Using PBEsol in VASP 6.6.1, I searched for the biaxial strain in the (001) plane at which the minimum direct gap of Mg2ZnO3 (Immm) equals 2.73 eV, within a tolerance of 0.04 eV. As it stands, we can compute results at 0, +1.5, +3 and +4.5 % and at no other settings.

At 0 %, the first calculation gave 3.52 eV.
With the extreme setting of the first run giving too high a result, every remaining candidate lay on a single side of it. Of these, +1.5 % was tried next, and the calculation returned 3.27 eV.
The last two runs, joined by a straight line, suggest about +4.7 %. At +4.5 %, the nearest setting available, the result was 2.74 eV.
As this is within the tolerance, no further runs were needed. The search took three runs in total.